Out of 11 crystals that contain magnesium, we look for a crystal whose effective electron mass comes to 0.612 mₑ, allowing 0.010 mₑ. Its effective electron mass is computed candidate by candidate with PBE in Quantum ESPRESSO 7.5. The structures used here were not relaxed with the same method but had been relaxed beforehand with PBEsol.

Earlier calculations give the minimum direct gap of each candidate, and these values are listed in the table below.

```
candidate	structure	minimum direct gap (eV)
Mg6AsP3	R-3m	0.707
Mg2AsI	R3m	0.786
Mg4TeSe3	P3m1	1.717
Mg3PCl3	Pm-3m	2.390
MgSO4	I-4	5.670
Mg4SiPbO8	F-43m	1.845
Mg2HfTiO6	P4mm	3.131
Mg2SiGeO6	R3	4.813
CaMg2As2	P-3m1	1.661
MgSiO3	R32	5.410
Mg2ZrHfO6	Fm-3m	0.819
```

In earlier results for crystals that contain magnesium, a larger minimum direct gap has mostly been accompanied by a larger effective electron mass. We use this trend to decide which of the candidates to examine. We start with Mg4TeSe3, for which the calculation gives 0.196 mₑ. Since the value lies below the target, we turn to a crystal with a larger minimum direct gap, namely MgSO4 with 5.670 eV, and obtain 0.606 mₑ. With that, the search is over, since this crystal matches the target within the tolerance after two runs.